Among 13 crystals of space group R3, we look for a formation energy of -3.4330 eV/atom, with a tolerance of 0.0900 eV/atom. The formation energy is calculated with PBEsol in GPAW, one crystal after another. Here are the volumes per atom of the candidates, from calculations done before.

```
candidate   volume per atom (Å³)
TiZnSb2S6                 21.071
Sn3TeSe3S2                25.834
Si7Sn                     19.323
NaLiTaNbS6                20.632
Co3IrSi4                  11.374
Pt4Bi5P3                  21.299
Pt4SbAs7                  18.457
CsKGeH6O6                 10.778
AlFeBi2S6                 20.966
ZrTiZn2O6                 11.295
Al4NiAg3                  15.134
Sc3AlO6                   10.733
HfZn2SnO6                 11.382
```

Earlier work on crystals of space group R3 shows that their formation energies mostly grow with their volumes per atom, so the volume per atom of a candidate is a fair guide to its formation energy.

First we calculate AlFeBi2S6 and obtain -0.4527 eV/atom. Too high, so we pick a smaller volume per atom. For Sc3AlO6, with 10.733 Å³, we get -3.4399 eV/atom. This is the crystal we were after, which ends the search after two runs.